For SnO2 (rutile), we look for the share of Sn replaced by Ge that brings the mean nearest-neighbour distance to 2.06 Å, allowing a tolerance of 0.01 Å. Each run is a PBEsol calculation in GPAW. For this question, results are available only for 0, 25, 50, 75 and 100 %.

A first run at 25 % gives a value of 1.97 Å. This is too low, and a single run does not tell us which way to go, so we make a second run at 50 %. It gives 1.92 Å. The last step went the wrong way, so we try 0 %, on the other side. This gives 2.06 Å. Since this falls within the tolerance, the search ends after three runs.